The search covers 12 crystals of space group R3m that contain tellurium and looks for a density of 6.49 g/cm³ within 0.10 g/cm³. Each candidate is calculated in turn with LDA in CP2K.

Candidates and their known mean atomic mass:

| candidate | mean atomic mass (u) |
|---|---|
| ScBiTe3 | 127.3 |
| Bi3SbTe6 | 151.4 |
| Ga2TeSe2 | 85.0 |
| Cd5Te4S | 110.5 |
| Ni2TeS | 69.3 |
| GaTlGe2Te2 | 112.4 |
| Ga4TeSe2S | 74.6 |
| Sc4SbAs3Te4Se8 | 83.4 |
| ZnPbTeSe | 119.8 |
| ScSb3Te4Se2 | 107.9 |
| Mg2ZnCd2Te5 | 97.7 |
| Tl2GePbTe2 | 157.3 |

In earlier results on crystals of space group R3m that contain tellurium, mean atomic masses and densities mostly rise together, a higher mean atomic mass going with a higher density. The search relies on this.

Starting with Ga2TeSe2, the result is 6.23 g/cm³.

To raise the result, Mg2ZnCd2Te5 is tried, with a higher mean atomic mass of 97.7 u. It gives 5.06 g/cm³.

Mg2ZnCd2Te5 runs against the heuristic: its result lies further from the target. Other factors than mean atomic mass matter, so the search continues. Next, with a higher mean atomic mass: Bi3SbTe6 (151.4 u), giving 7.69 g/cm³.

Linear estimate: mean atomic mass of about 126.9 u. Nearest remaining candidate: ScBiTe3 (127.3 u), giving 6.94 g/cm³.

A straight line through the last two results puts the target at a mean atomic mass of about 112.8 u. Of the remaining candidates, GaTlGe2Te2 comes nearest (112.4 u) and gives 6.53 g/cm³.

This crystal is the match, found after five runs.